### Log: screening crystals of space group P-3m1 by minimum optical phonon frequency

Goal: among 10 crystals of space group P-3m1, one with a minimum optical phonon frequency of 79 cm⁻¹, within 4 cm⁻¹. I run PBEsol in Quantum ESPRESSO on the candidates one after the other. Here is the bulk modulus of each candidate, as known from earlier work:

| candidate | bulk modulus (GPa) |
|---|---|
| Hf2TaC2N | 291.90 |
| BaCa2F6 | 73.53 |
| Li2ZrN2 | 140.05 |
| Sn2PbSe2S | 57.36 |
| La2Se3 | 51.58 |
| IrRu | 369.78 |
| CaCd2P2 | 63.41 |
| SrCa2Te3 | 38.92 |
| Zr3CN2 | 256.33 |
| AlGaIn2O4 | 149.25 |

I go by a trend among crystals of space group P-3m1: a higher bulk modulus usually comes with a higher minimum optical phonon frequency. Starting with Sn2PbSe2S, I get a minimum optical phonon frequency of 43 cm⁻¹. That is too low, so next is a crystal with a higher bulk modulus: Li2ZrN2, at 140.05 GPa. It gives 213 cm⁻¹. The last two results point, along a straight line, to a bulk modulus near 74.87 GPa. I ran BaCa2F6, whose bulk modulus is 73.53 GPa, and got 81 cm⁻¹. This is within tolerance, so the search ends here after three runs.